To establish the thickness of a film with (010) faces that gives HfTi3N2 (Amm2) a work function of 3.812 eV (tolerance 0.010 eV), a series of PBEsol calculations was performed with VASP. Runs are available at 3.5, 7, 10.4 and 13.9 Å and at no other settings.

The first run was performed at 7 Å and gave 3.635 eV. With the value too low and only one run available, the direction was uncertain, so a second calculation was carried out at 10.4 Å. It gave 3.631 eV. The value departed further from the target, so the search was reversed and a calculation at 3.5 Å gave 3.806 eV. With this value inside the tolerance, the search was concluded.